This experiment searches 9 crystals of space group I-4 for a band gap of 2.6 eV, with a tolerance of 0.1 eV. The band gap of each candidate is obtained separately with PBEsol in GPAW.

Values of volume per atom from earlier calculations are given for all candidates in the table below.

```
candidate   volume per atom (Å³)
ZrSi4C5                     11.4
LiZnPS4                     20.9
NaAl2AgTe4                  31.7
Zr2HfSnO8                   11.1
Zr5SiN8                     12.9
Ca2TiGeN4                   13.8
ZnHgSnSe4                   26.8
Li2GePbS4                   23.7
AgMo2BiO8                   13.1
```

Earlier results for crystals of space group I-4 show that those with a larger volume per atom mostly have a smaller band gap. This guides the choice of candidates.

Zr2HfSnO8 is calculated first, giving a band gap of 3.7 eV.

Too high. Moving to a larger volume per atom, the search takes LiZnPS4, whose volume per atom is 20.9 Å³, and obtains 2.6 eV.

LiZnPS4 meets the target of 2.6 eV with 2.6 eV, after two runs.